To find the pressure at which WMoO6 (P4/mmm) has a volume per atom of 13.916 Å³ (within 0.030 Å³), I did a series of PET-OMat-S runs with UPET. The set-up only allows runs at 0, 3, 6 and 9 GPa, so I can't check any intermediate values.

To begin with I did a run at 0 GPa and got 14.122 Å³.

Because pressure lowers the volume per atom, a value that is too high tells you which side of the range to search. I therefore went to 3 GPa and got 13.924 Å³.

That falls within the tolerance, so no further runs were needed.